# PtGe (Pnma): solving for the biaxial strain in the (001) plane at a wanted mean nearest-neighbour distance

The aim is the biaxial strain in the (001) plane at which PtGe (Pnma) has a mean nearest-neighbour distance of 2.4853 Å (tolerance 0.0007 Å). Runs were done with r2SCAN in VASP. There are no runs outside -0.8, 0, +0.8 and +1.6 %, so intermediate settings cannot be checked.

The initial calculation at 0 % gives 2.4841 Å. The value so far is too low. Since stretching a crystal usually moves its atoms apart, the next setting to try is +1.6 %, which gives 2.4898 Å.

With the target between the values at 0 % and +1.6 %, a run at +0.8 % gives 2.4874 Å. The target of 2.4853 Å falls between the results for 0 % and +0.8 %, which are adjacent settings, and both miss it by more than the tolerance. Best available: 0 %, giving 2.4841 Å. A straight line between the two reaches the target near +0.29 %.